## Which biaxial strain in the (0001) plane gives ScAlGa2O6 (R3) the mean nearest-neighbour distance we want?

The goal is to find the biaxial strain in the (0001) plane that brings the mean nearest-neighbour distance of ScAlGa2O6 (R3) to 1.889 Å, with a tolerance of 0.001 Å. Each run is an LDA calculation in CP2K 2026.2. Keep in mind that runs exist for -2.25, -1.5, -0.75 and 0 % only.

We start at 0 % and get 1.911 Å. So far the value is too high. Since stretching a crystal usually moves its atoms apart, the next run uses -1.5 %, which gives 1.896 Å. From a straight line through the last two points, the target should lie near -2.20 %. The closest setting we can use is -2.25 %, and there the result is 1.889 Å. The result is within the tolerance, and the search is finished after three runs.